Among 9 crystals that contain aluminium, we look for an effective electron mass of 0.235 mₑ. Anything within 0.010 mₑ will do. The effective electron mass comes from PBE calculations in GPAW, done for one candidate after another. The structures used here were not relaxed with the same method. They had been relaxed with LDA first.

Before we start, here is the band gap of each candidate, taken from earlier calculations.

```
candidate,structure,band gap (eV)
AlGaIn4N6,P3m1,0.37
AlInO3,R3c,2.67
AlIn3O6,R3,2.00
AlInS3,P6_3/mmc,1.27
GaAlSb2,Cm,0.42
Al2GaInSe6,Cm,1.44
ScAlO3,cubic perovskite,1.48
ScAl6Ga3In2P12,P1,1.59
Al3SbAsP,P3m1,0.49
```

We can use a trend seen in crystals that contain aluminium. Those with a larger band gap mostly have a larger effective electron mass.

Candidate one is GaAlSb2, with a result of 0.093 mₑ. With the result below the target, the search moved to Al2GaInSe6, whose band gap is larger at 1.44 eV, and obtained 0.230 mₑ. That is our crystal. In total we made two runs.